I looked for a crystal among 9 crystals that contain rhodium with a density of 5.9 g/cm³, give or take 0.1 g/cm³. Each candidate was calculated in turn with PET-OMat-S+D3(BJ) in UPET.

The table below lists the mean atomic mass of each candidate, which was already known.

| candidate | mean atomic mass (u) |
|---|---|
| CoRh2O4 (spinel) | 47.0 |
| ZnRh2O4 (spinel) | 47.9 |
| CaRh2O4 (spinel) | 44.3 |
| RhSb3 (Im-3) | 117.0 |
| CdRh2O4 (spinel) | 54.6 |
| CeRhAs (Pnma) | 106.0 |
| MgRh2O4 (spinel) | 42.0 |
| RhSb2 (P2_1/c) | 115.5 |
| Rh2O3 (R-3c) | 50.8 |

I chose the next candidate using a trend from earlier results for crystals that contain rhodium: where the mean atomic mass is higher, the density is mostly higher as well. The search starts at ZnRh2O4, whose density is 7.1 g/cm³. To bring the value down I chose CaRh2O4, with a lower mean atomic mass (44.3 u). It gives 5.9 g/cm³. That is close enough to 5.9 g/cm³, so the search ends with this crystal.